Calculations with PBEsol in FLEUR are used to determine the strain along [1-100] under uniaxial stress at which HfSiC2 (P3m1) reaches a minimum direct gap of 1.57 eV, allowing a deviation of 0.02 eV. Calculations are available only at 0, +1, +2 and +3 %, so the answer can be given only in terms of these settings.

At 0 %, the initial run produces 1.26 eV. With the first run at one end of the range producing a value that was too low, only settings lying on one side were left to examine. Of these, +2 % came next, and the result was 1.49 eV. Drawing a straight line through the two most recent runs places the target at roughly +2.7 %, so the next run is made at the nearest available setting, +3 %, and gives 1.58 eV. Since this agrees with the target of 1.57 eV within the tolerance, no further runs are needed.